### Ti7NiSi8 (Cm): reaching a target density by varying the biaxial strain in the (001) plane

The aim is a density of 4.51 g/cm³ for Ti7NiSi8 (Cm), within 0.01 g/cm³, by changing the biaxial strain in the (001) plane. Each setting was calculated with PBE, using Quantum ESPRESSO. Since the calculations can only be done at -4.5, -3, -1.5 and 0 %, the question really comes down to which of these settings gets closest.

I started at 0 %, which gives 4.36 g/cm³. The current result is too low, and stretching a crystal usually lowers its density. Putting those two together, the next setting to try was -1.5 %. It gave 4.40 g/cm³. If the value changed linearly, the target would be reached near -5.6 %. So the next run is at -4.5 %, the nearest setting available, giving 4.51 g/cm³. This is close enough to the target of 4.51 g/cm³, and the search ends after three runs.